A crystal with the wanted band gap, picked from crystals of space group P-4m2 that contain antimony

Task: among 10 crystals of space group P-4m2 that contain antimony, find one with a band gap of 0.448 eV to within 0.060 eV. Candidates are calculated one after another with HSE06 in the unnamed code. Structures come from an earlier relaxation with PBE. We already have the mean atomic mass for all candidates, listed here:

```
candidate   mean atomic mass (u)
Al2GaBiSb4                   102
Al2GaTlSb4                   102
InAuSb2                      139
Ti2Co2SbAs                    68
InAlSb2                       96
AlInB2Sb4                     81
In6BiSb5                     126
Al6BiSb5                      82
Al2GaInSb4                    91
InBSb2                        92
```

For crystals of space group P-4m2 that contain antimony, past results show mean atomic mass and band gap mostly moving in opposite directions: a higher mean atomic mass, a smaller band gap. That steers the search.

The first run is Al6BiSb5, giving 1.634 eV. The last result is above the target, so the search moves to a higher mean atomic mass. InAuSb2, with 139 u, gives 0.000 eV. Linear estimate: a mean atomic mass of about 123 u. The nearest remaining candidate is In6BiSb5 at 126 u, which gives 0.000 eV. Too low, so we chose Al2GaBiSb4, with a lower mean atomic mass of 102 u. It gives 0.468 eV. So this crystal is the one the search was after. Done after four runs.